To find which of 10 crystals that contain tellurium reaches a mean nearest-neighbour distance of 2.637 Å, to within 0.010 Å, the candidates go through PBEsol calculations in VASP 6.6.1 one at a time.

For each candidate, the table below gives its mean atomic mass, which is known beforehand.

| candidate | structure | mean atomic mass (u) |
|---|---|---|
| PbSb2Te4 | I-4m2 | 137 |
| Ag2HgSnTe4 | Pmm2 | 131 |
| Zn2Cd2TeS3 | Pmmm | 72 |
| Cu4Hg2GeSnTe8 | Amm2 | 117 |
| Mg10TeSe8S | Cm | 52 |
| CdHgTeSe | Pm | 130 |
| Mg2ZnCdTeSO2 | Pm | 52 |
| ScIn2SbTe3Se3 | Imm2 | 102 |
| Zn3Hg3Te5Se | P31m | 126 |
| Pb6Te2SeS3 | P3m1 | 139 |

The search is guided by earlier results for crystals that contain tellurium, in which a higher mean atomic mass usually came with a larger mean nearest-neighbour distance.

For CdHgTeSe, the first candidate, the result is 2.694 Å. That is too high, so the next candidate should have a lower mean atomic mass: Zn3Hg3Te5Se, at 126 u. It gives 2.631 Å. That is close enough to the target to end the search, after two runs, with this crystal.